**The band gap of crystals of four elements and selection of a candidate with the target value**

For a set of 11 crystals of four elements, a candidate with a band gap of 1.59 eV, within 0.10 eV, was sought. The calculations were performed with the unnamed code and PBEsol, one candidate at a time. The formation energy of each candidate, as known from earlier calculations, is listed in the following table.

| candidate | formation energy (eV/atom) |
|---|---|
| Zn2AlInO5 (P6_3/mmc) | −1.9513 |
| AlGaAg2S4 (Aem2) | −0.5901 |
| HfTiPb2O6 (Fm-3m) | −2.4513 |
| Mg2AlInO5 (P6_3/mmc) | −2.5124 |
| Ca2Mg4TeS5 (C2/m) | −1.5801 |
| Hg6Te3SeS2 (P31m) | −0.1375 |
| Sr2NbInO6 (Fm-3m) | −2.6527 |
| Ca3In3CdPb (R-3m) | −0.2484 |
| CsLiMoO4 (F-43m) | −2.1924 |
| Ca2AlAgS4 (I-42m) | −1.3181 |
| TiNb2WS8 (Cm) | −0.8478 |

For crystals of four elements, earlier results indicate that the band gap is mostly smaller when the formation energy is higher. This relation was applied in selecting the candidates. A value of 2.56 eV was obtained for the first candidate, Mg2AlInO5. Since the value exceeded the target, Zn2AlInO5, with a higher formation energy of −1.9513 eV/atom, was calculated next, yielding 1.57 eV. This crystal is therefore the one that was sought, and the search was ended.